The biaxial strain in the (110) plane is sought at which AlP (zinc blende) has an in-plane stress of −2.2 GPa, with a tolerance of 0.4 GPa. Calculations with PBE in VASP 6.6.1 decide the question. Runs can be performed at -2.4, -1.2, +1.2 and +2.4 %, and at no other setting.

Starting at +1.2 %, the result is 2.0 GPa. It is known that more stretching needs more tensile stress. With the present value too high, the next run uses −2.4 % and gives −4.2 GPa. The linear estimate based on the last two runs is −1.2 %. At −1.2 %, the nearest setting available, the result is −2.1 GPa. The tolerance is met, and no further runs are needed. The search took three runs.

A complete record of the runs, in the order carried out, is given below.

\begin{tabular}{lr}
\hline
strain (\%) & in-plane stress (GPa) \\
\hline
1.2 & 2.0 \\
-2.4 & -4.2 \\
-1.2 & -2.1 \\
\hline
\end{tabular}